**Search for a target minimum direct gap among crystals of space group C2/m**

The question is which of 11 crystals of space group C2/m has a minimum direct gap of 4.25 eV, within 0.20 eV. The minimum direct gap is calculated with r2SCAN in GPAW, one candidate at a time.

The candidates are listed below together with their known mean atomic masses.

| candidate | mean atomic mass (u) |
|---|---|
| SiGe4 | 64 |
| Pb2SO5 | 66 |
| Si2Ge | 43 |
| Pb2SeS | 131 |
| LuYSi2O7 | 39 |
| GaInS3 | 56 |
| NaN3 | 16 |
| Pb6Te2SeS3 | 139 |
| HfCd2SnO6 | 62 |
| Mg2Ge3O8 | 30 |
| Li2ScAsS4 | 33 |

For crystals of space group C2/m, earlier calculations indicate that the minimum direct gap is mostly smaller where the mean atomic mass is higher. The search made use of this.

For Pb6Te2SeS3, the first crystal calculated, the minimum direct gap is 0.78 eV. The value being too low, the search turns to HfCd2SnO6, which has a lower mean atomic mass (62 u). Its calculated value is 2.46 eV. This is too low, so a crystal with a lower mean atomic mass is taken next: NaN3, with a mean atomic mass of 16 u. It gives 4.95 eV. A straight line through the last two results puts the target at a mean atomic mass of about 29 u. Of the remaining candidates, Mg2Ge3O8 comes closest with 30 u, and it gives 4.35 eV. Its result meets the target of 4.25 eV within the tolerance, which identifies it as the crystal sought.